In this example we want to find the thickness of a film with (110) faces at which the mean nearest-neighbour distance of Si2N2O (Cmc2_1) comes to 1.6663 Å, within 0.0010 Å. We answer this with calculations using MACE-MPA-0 in MACE. Only 4.7, 9.3, 14 and 18.7 Å are available as settings for the runs, and any answer must be chosen from among them.

We begin with a first run at 18.7 Å, which gives 1.6689 Å. Since the first run sat at the edge of the available settings and its value was too high, all remaining candidates lie on one side. Of these, 9.3 Å comes next, and it gives 1.6610 Å. One of the runs at 9.3 Å and 18.7 Å is above the target and the other below, so we choose 14 Å in between. The result is 1.6663 Å. That result is close enough to the target, 1.6663 Å, and the search ends after three runs.